At what thickness of a film with (110) faces is the density of states near the Fermi level of Y4TaN5 (I4) equal to 0.41 states/eV per atom, within 0.01 states/eV per atom? We settle this with HSE06 calculations in the unnamed plane-wave code. The geometries come from an earlier relaxation with r2SCAN. In this set of calculations, runs are possible at 5.3, 10.5, 15.8 and 21.1 Å and nowhere in between.

Our first calculation is at 21.1 Å, and it gives 0.28 states/eV per atom. We started at the edge of the range and landed too low. From here the search can only go one way, so we try 10.5 Å. This gives 0.34 states/eV per atom. Closer, but short of the target, so the next run is at 5.3 Å, a bit further. Result: 0.41 states/eV per atom. The run at 5.3 Å gives 0.41 states/eV per atom, close enough to 0.41 states/eV per atom, and we stop after three runs.